At which biaxial strain in the (001) plane does the volume per atom of SnSiO4 (Pmn2_1) come to 10.18 Å³, within 0.01 Å³? Runs with rigid-ion Morse in LAMMPS were made to find out. Only the settings -1, -0.5, 0, +0.5 and +1 % were available for the runs.

The run at 0 % came first and gave 10.12 Å³.
With the value so far too low, the search moved to the side indicated by the physics, because stretching a crystal usually gives it more volume. The run at +0.5 % gave 10.18 Å³.
This was close enough to 10.18 Å³, and the search was closed after two runs.